The biaxial strain in the (0001) plane is varied for Al2PN (P3m1). The aim is a density of 2.79 g/cm³, with a tolerance of 0.01 g/cm³. VASP computes each run with PBEsol. Only the following settings can be computed: -2.4, -1.2, 0, +1.2 and +2.4 %.

The search begins at +2.4 %. This gives 2.65 g/cm³.

The value so far is too low. We know that stretching a crystal usually lowers its density. The next setting is therefore 0 %. It gives 2.75 g/cm³.

Draw a straight line through the last two points. It meets the target near −1.0 %. At −1.2 %, the closest setting, we get 2.79 g/cm³.

The result is close enough to 2.79 g/cm³. No further run is needed.

All runs from the steps above are collected below in the order in which they were made.

```
strain (%),density (g/cm³)
2.4,2.65
0,2.75
-1.2,2.79
```